The target is a mean nearest-neighbour distance of 2.132 Å for K2TaNbO6 (Fm-3m), within 0.001 Å, and the setting to find is the pressure. The runs used PBEsol in SIESTA. The available settings for runs are 0, 2.5, 5 and 7.5 GPa, and no others.

Run one, at 0 GPa: 2.156 Å. The value so far is too high. Since pressure usually brings the atoms closer together, the next run was 2.5 GPa, which gave 2.148 Å.

Drawing a straight line through the last two results puts the target near 7.5 GPa. I ran the nearest setting, 7.5 GPa, and got 2.132 Å. This meets the target of 2.132 Å within the tolerance, and the search stops after three runs.